The question addressed here is at which biaxial strain in its plane the maximum zone-centre phonon frequency without LO shift of HfSeS (single layer) reaches 317.70 cm⁻¹, within 0.70 cm⁻¹, and calculations with GPAW 26.7.0 at the PBEsol level are used to answer it. In practice this question can only be addressed at -1, -0.5, 0, +0.5 and +1 %, since these are the only settings at which runs are possible.

At 0 %, the initial calculation yields 310.77 cm⁻¹. Being too low, the value calls for a second run to find the direction, and at -1 % this yields 317.33 cm⁻¹. As this result falls within the tolerance around the target of 317.70 cm⁻¹, the search stopped at this point.